## Matching a wanted density within crystals of space group P4/mmm

The density of 8 crystals of space group P4/mmm is to be calculated with PBE in the unnamed code, one candidate at a time, until one meets 3.70 g/cm³ within 0.20 g/cm³. The candidates and their known mean atomic mass are listed below.

| candidate | mean atomic mass (u) |
|---|---|
| MoH4 | 20 |
| Mo5Si | 85 |
| LaTaTl3 | 187 |
| Bi2Se3 | 131 |
| LaAs | 107 |
| PdSn2Se5 | 92 |
| SiB5 | 14 |
| PdGe3 | 81 |

Among crystals of space group P4/mmm, a higher mean atomic mass has mostly gone with a higher density in earlier results, which helped direct the search.

The first calculation, for Mo5Si, yields 9.23 g/cm³. Since the result lies above the target, we turn to a crystal with a lower mean atomic mass, namely SiB5 (14 u), which yields 2.35 g/cm³. From the last two results, a linear estimate suggests a mean atomic mass of about 28 u. Among the remaining crystals, MoH4 (20 u) lies nearest and gives 3.60 g/cm³. This crystal therefore meets the target of 3.70 g/cm³, which completes the search after three runs.